Using UPET with PET-OMat-S+D3(BJ), candidates from 11 crystals that contain oxygen are calculated one by one until one has a mean nearest-neighbour distance of 1.93 Å within 0.01 Å. The table below lists the mean atomic mass of each candidate, which is already known.

```
candidate,mean atomic mass (u)
MgRh2O4 (spinel),42.02
BaSrHf2O6 (Fm-3m),67.79
LiNbO3 (R3c),29.57
CdSnO2 (P4/nmm),65.78
Sr2CdWO6 (Fm-3m),56.75
ZrHfO4 (P2/c),55.62
MgZn7O8 (Cm),38.12
SrBiClO2 (Cmcm),72.81
Sr2GaSbO6 (Fm-3m),46.27
Ba2TiSnO6 (Fm-3m),53.72
Lu2AlGaO6 (Cm),54.26
```

Guiding the choice is a trend from earlier results for crystals that contain oxygen: those with a higher mean atomic mass mostly have a larger mean nearest-neighbour distance. Starting with MgZn7O8 gives 1.98 Å. Too high. Turning to a lower mean atomic mass, the next candidate is LiNbO3 (29.57 u), which gives 1.93 Å. This crystal is the one sought, matching 1.93 Å. The search ends after two runs.